# Biaxial strain in the (0001) plane as a control on the density of Ti2AlC (P6_3/mmc)

Calculations with PBEsol in the unnamed code are used to determine the biaxial strain in the (0001) plane at which Ti2AlC (P6_3/mmc) has a density of 4.210 g/cm³, to within 0.010 g/cm³. Calculations are available only at the following settings: -1.5, 0, +1.5 and +3 %.

The search opens with a run at +1.5 %, which gives 4.013 g/cm³.

The current value is too low, and the physics offers a clear guide here: stretching a crystal usually lowers its density. Following this, the search turns to 0 %, where the value is 4.107 g/cm³.

A linear estimate from the last two results places the target near -1.6 %. We therefore run at -1.5 %, the closest available setting, and obtain 4.204 g/cm³.

With the result now inside the tolerance, the search ends. It required three runs in all.